# Selecting from point defects in crystals that contain germanium by substitution energy

Among 12 point defects in crystals that contain germanium, we seek one with a substitution energy of 4.30 eV (within 0.20 eV). Candidates are calculated singly, with PBEsol in VASP, until one meets this. Previous calculations provide the change in volume per atom of each candidate, and the table below gathers them together.

| candidate | crystal structure | defect | change in volume (%) |
|---|---|---|---|
| Si3Ge3N8 | Imm2 | Bi-doped, cell of 28 atoms | 5.614 |
| MgGa2GeN4 | Pmm2 | Bi-doped, +2% biaxial strain in the (001) plane, cell of 32 atoms | 2.836 |
| Si5Ge3 | R3m | P-doped, cell of 32 atoms | -0.681 |
| In2SiGeO7 | Cm | H-doped, cell of 33 atoms | 2.274 |
| SiGe5N8 | R-3m | Bi-doped, cell of 28 atoms | 5.566 |
| LaAl2Ge2 | P-3m1 | Zn-doped, cell of 30 atoms | -0.245 |
| ZnCu2GeTe4 | I-42m | In-doped, cell of 32 atoms | 0.857 |
| ScTaSiGeO8 | I-4m2 | Nb-doped, cell of 48 atoms | -0.019 |
| MgGePb2N4 | I-4 | Ag-doped, cell of 32 atoms | 0.843 |
| Si13Ge3 | Cm | P-doped, cell of 32 atoms | -0.613 |
| HfZn2GeO6 | R3 | V-doped, cell of 40 atoms | 0.293 |
| SnGeSiC | P6_3mc | In-doped, cell of 32 atoms | 1.459 |

Among point defects in crystals that contain germanium, a larger change in volume per atom has mostly gone together with a higher substitution energy in earlier results, and this is used to choose among the candidates. The first candidate is Bi-doped Si3Ge3N8, whose substitution energy comes out as 4.74 eV. That is too high, so the next candidate is a crystal with a smaller change in volume per atom: Bi-doped SiGe5N8, whose change in volume per atom is 5.566 %. It gives 4.25 eV. This crystal meets the requirement, and the search is complete.